# Work function of TiSnSe2S2 (single layer) as a function of biaxial strain in its plane

At what biaxial strain in its plane does the work function of TiSnSe2S2 (single layer) come to 6.138 eV, within 0.008 eV? Calculations with LDA in GPAW with local orbitals answer this. The runs are restricted to -1, -0.5, 0, +0.5 and +1 %.

Run one, at 0 %, gives 6.068 eV. The result falls short of the target, and a single run fixes no direction, so a trial at -1 % is made, giving 5.984 eV. A straight line through the last two runs reaches the target at about +0.83 %, and the nearest available setting, +1 %, gives 6.139 eV. This meets the target within the tolerance and concludes the search.